The aim is to find the biaxial strain in the (001) plane at which ScN (rock salt) has a minimum direct gap of 1.18 eV, to within 0.01 eV. Runs are made with r2SCAN in GPAW 26.7.0. The available settings are -3.6, -2.4, -1.2 and 0 %. Runs at other values are not possible.

The first run, at 0 %, gives 1.31 eV. Next run: -2.4 %, which gives 1.18 eV. It was chosen because the first run used a setting at one end of the range and gave too high a value, so all remaining candidates lie on one side. That is within tolerance: -2.4 % gives 1.18 eV, after two runs in all.